### Finding a match for a given density in crystals that contain potassium

Task: find which of 11 crystals that contain potassium has a density of 3.32 g/cm³, within 0.20 g/cm³. The density is calculated for one candidate at a time, with r2SCAN in the unnamed code.

For every candidate, the mean atomic mass is known in advance. It is given below.

| candidate | structure | mean atomic mass (u) |
|---|---|---|
| KAsF6 | R-3 | 28.5 |
| KPbAs | P4_2/mmc | 107.1 |
| KSn2Cl5 | I4/mcm | 56.7 |
| KSc2TaO6 | P4mm | 40.6 |
| K2CO3 | P6_3/mmc | 23.0 |
| KNaH2SeS | Pm | 29.2 |
| KNa2LiO2 | I4mm | 20.7 |
| KHf2FeO6 | Amm2 | 54.8 |
| KScNb2O6 | P4/mmm | 36.6 |
| KCdSb | P4/nmm | 91.1 |
| KBi2 | cubic Laves | 152.4 |

Earlier results for crystals that contain potassium show that a higher mean atomic mass mostly goes with a higher density. This guides the choice.

We start with KBi2. Result: 6.99 g/cm³.

Too high. Next is a crystal with a lower mean atomic mass: KSn2Cl5, at 56.7 u. It gives 3.33 g/cm³.

This crystal fits the target 3.32 g/cm³. The search ends here, after two runs.